Thickness of a film with (010) faces required for a target ionisation energy of Ag2S (Cmcm)

Calculations with PBE in the unnamed code determine the thickness of a film with (010) faces at which the ionisation energy of Ag2S (Cmcm) comes to 5.79 eV, within 0.02 eV. The accessible settings are limited to 3.7, 7.4, 11.1 and 14.8 Å.

Starting at 7.4 Å gives 5.64 eV. Since the result is too low and the direction is not yet known, a second run at 14.8 Å follows, giving 5.45 eV. Wrong direction. The next run, on the other side at 3.7 Å, gives 5.79 eV. This meets the target within the tolerance, and no further runs are needed.

The runs are given below in the sequence in which they were performed.

| thickness (Å) | ionisation energy (eV) |
|---|---|
| 7.4 | 5.64 |
| 14.8 | 5.45 |
| 3.7 | 5.79 |